This entry searches 14 films that contain fluorine for an electron affinity of 2.35 eV within 0.10 eV. Each candidate is calculated in turn with PBE in Quantum ESPRESSO.

Known mean nearest-neighbour distance of the candidates, from earlier calculations:

| candidate | crystal structure | film | mean nearest-neighbour distance (Å) |
|---|---|---|---|
| SrCa2F6(110) | Immm | 6.5 Å | 2.3788 |
| SnF2(001) | P4_12_12 | 10.6 Å | 2.1155 |
| RbKGeF6(11-20) | P3m1 | 11.7 Å | 2.0346 |
| CsKF2(110) | P4/mmm | 11.7 Å | 2.7748 |
| CsRbGeF6(110) | F-43m | 9.5 Å | 2.1044 |
| BiF3(001) | Pnma | 7.6 Å | 2.2706 |
| KAlBrF3(100) | – | 7 Å, Br at the surface | 1.9992 |
| Ca2NF(11-20) | R-3m | 7.1 Å | 2.2930 |
| BaF2(111) | fluorite | 18.0 Å | 2.6912 |
| CaCdF4(101) | P4/mmm | 9.5 Å | 2.3556 |
| Ca2ClF3(11-20) | R3m | 3.9 Å | 2.2758 |
| Li2HfF6(11-20) | P-31m | 10.1 Å | 1.9301 |
| AlFeF5(100) | Immm | 5.4 Å | 1.8245 |
| SrF2(111) | fluorite | 6.8 Å | 2.4955 |

Earlier results for films that contain fluorine show that those with a larger mean nearest-neighbour distance mostly have a smaller electron affinity. This trend guides the choice of candidates, and it applies only to films that contain fluorine.

Ca2ClF3(11-20) comes first and gives 1.76 eV. This is too low, so a crystal with a smaller mean nearest-neighbour distance is next: SnF2(001), with 2.1155 Å. It gives 2.36 eV. This crystal is the one that was looked for. No further candidates are checked.